Searching crystals that contain tantalum for a wanted density of states near the Fermi level

We search 12 crystals that contain tantalum for a density of states near the Fermi level of 0.25 states/eV per atom, within 0.02 states/eV per atom, calculating one candidate after another with PBEsol as implemented in CP2K 2026.2. The crystal structures had been relaxed beforehand with r2SCAN. The candidates and their known mean atomic mass are as follows.

```
candidate   structure  mean atomic mass (u)
TaAl3Cu2         P4mm                    65
TiTaAlC         P-6m2                    67
Zr2TaC3         P-3m1                    67
TiTa2W2C5        Imm2                    84
Ti2Ta2NbC5        R3m                    61
Ta3WSi2          Fmm2                   130
Hf2Ta3           C2/m                   180
Ta2WMo2          Fmmm                   148
TiTaSi4          Amm2                    57
TaSi             Pnma                   105
Ta2SiGe          Pmmm                   116
TaMo2SiC4        P3m1                    56
```

Looking at earlier results for crystals that contain tantalum, a higher mean atomic mass usually comes with a higher density of states near the Fermi level. The search makes use of this.

First up is Ta2SiGe, which gives 0.42 states/eV per atom. The last result is too high, which points to a crystal with a lower mean atomic mass. For TiTa2W2C5, with 84 u, we get 0.40 states/eV per atom. That is too high, so we turn to a crystal with a lower mean atomic mass: Ti2Ta2NbC5, whose mean atomic mass is 61 u. It gives 0.32 states/eV per atom. With the result above the target, we try TaMo2SiC4, whose mean atomic mass of 56 u is lower. Its result is 0.26 states/eV per atom. It therefore matches the target of 0.25 states/eV per atom, and the search is complete.